Here the volume per atom of Ta6In5 (P6_3/mmc) should come out at 21.05 Å³, within 0.10 Å³. The unknown is the share of Ta replaced by Hf. We search for it with SevenNet-0 runs in SevenNet. Bear in mind that the runs are limited to 0, 25, 66.7, 75 and 100 %.

We start at 75 %. The result is 22.15 Å³. That is too high. One run cannot show which way to go, so we try a second setting, at 25 %. It gives 21.05 Å³. That is close enough to 21.05 Å³. The search stops after two runs.